Search over thickness of a film with (11-20) faces for the density of states near the Fermi level of LaHg2 (P6/mmm)

The question is which thickness of a film with (11-20) faces brings the density of states near the Fermi level of LaHg2 (P6/mmm) to 0.84 states/eV per atom, within 0.02 states/eV per atom. It is answered with rev-vdW-DF2 in CP2K. The crystal structures were relaxed with r2SCAN before these calculations. The data set covers 5, 7.5, 10 and 12.5 Å and no other settings.

Run 1 is at 10 Å. The result is 0.90 states/eV per atom.

The result is above the target. A second run at 7.5 Å shows the direction. It gives 1.09 states/eV per atom.

The last step led away from the target. We turn back and run at 12.5 Å. This gives 0.85 states/eV per atom.

This matches the target of 0.84 states/eV per atom within the tolerance. The search stops after three runs.

The following table gives every run in order.

| thickness (Å) | DOS within 0.2 eV of the Fermi level (states/eV per atom) |
|---|---|
| 10 | 0.90 |
| 7.5 | 1.09 |
| 12.5 | 0.85 |